### Crystals of space group P2/m: finding a match for a target longitudinal speed of sound

Here we have 13 crystals of space group P2/m, and we want the one whose longitudinal speed of sound is 4.36 km/s, within 0.10 km/s. We'll compute longitudinal speed of sound candidate by candidate with MACE-MPA-0 in MACE. We already have the mean atomic mass for every candidate, listed below.

```
candidate,mean atomic mass (u)
Pd5PtSn8,120
AgAuRh2,128
Ta2W2CN,126
TiCr2MoN4,38
TiTaMo2,105
Pb4TeSeS2,137
Ru5Si2Ge,79
AlCdS2Cl,48
LuSc2InN4,54
CoNi3Sn4,89
Ti3Ta2Ru5,101
Ni7Pd,65
Hf2VN3,75
```

So to pick the next candidate, we lean on what earlier results show for crystals of space group P2/m: those with a higher mean atomic mass mostly have a lower longitudinal speed of sound.

Starting with Ni7Pd, the result is 5.94 km/s.

Since the result is above the target, we pick TiTaMo2 with its higher mean atomic mass of 105 u. That gives 5.33 km/s.

The value being too high, the search turns to Ta2W2CN, which has a higher mean atomic mass (126 u). Its calculated value is 4.97 km/s.

Too high. Next is Pb4TeSeS2, whose mean atomic mass is higher at 137 u, and it gives 3.08 km/s.

A straight line through the last two results puts the target at a mean atomic mass of about 130 u. The closest remaining candidate is AgAuRh2, at 128 u, and it gives 4.31 km/s.

So the search stops here: this crystal is the one, found after five runs.